I want to find, among 10 crystals that contain barium, one with a minimum direct gap of 2.73 eV, within 0.20 eV. I compute the candidates one after another with PBEsol in Quantum ESPRESSO 7.5. For each candidate the mean nearest-neighbour distance is available from earlier calculations and is listed here.

```
candidate   structure  mean nearest-neighbour distance (Å)
K2BaGeO4          I-4                                 2.10
BaTiO3            R3m                                 2.06
Ba2NCl           R-3m                                 2.90
Ba2NbGaO6      P4/mmm                                 2.14
K2BaMgP2O8      P-3m1                                 1.83
BaSrHf2O6        Cmmm                                 2.21
BaHgTe2          R-3m                                 3.18
BaGa2O4            Cc                                 1.96
BaSO3          P2_1/m                                 1.78
BaZnCO3F2      P6_3/m                                 1.75
```

I guide the choice by a trend seen in earlier results for crystals that contain barium: those with a larger mean nearest-neighbour distance mostly have a smaller minimum direct gap.

The first candidate is BaGa2O4, which gives 3.04 eV. Too high. The next candidate has a larger mean nearest-neighbour distance: BaTiO3 (2.06 Å). The result is 2.66 eV. That matches the target of 2.73 eV within the tolerance, and I stop after two runs.